## On the choice of biaxial strain in the (100) plane that gives InCuBr4 (C2/m) a desired density

For InCuBr4 (C2/m), the aim is to find the biaxial strain in the (100) plane at which the density comes to 5.06 g/cm³ within 0.02 g/cm³. Calculations with PET-MAD-S 1.6+D3(BJ), carried out in UPET 0.3.1, settle the matter. Only the settings -2.4, -1.2, 0, +1.2 and +2.4 % are open to calculation, which means that the value in question has to be located within this fixed set.

Starting at 0 %, one obtains 5.23 g/cm³. It is known that stretching a crystal usually lowers its density. With the current value too high, this fixes the side on which the search must continue, and the run with +1.2 % returned 5.14 g/cm³. Drawing a straight line through the last two points, one expects the target near +2.3 %. The run at +2.4 %, the nearest setting to this, yields 5.06 g/cm³. That is close enough to 5.06 g/cm³, so no further run is needed.

The runs described above are collected in the following table in the order in which they were carried out.

| strain (%) | density (g/cm³) |
|---|---|
| 0 | 5.23 |
| 1.2 | 5.14 |
| 2.4 | 5.06 |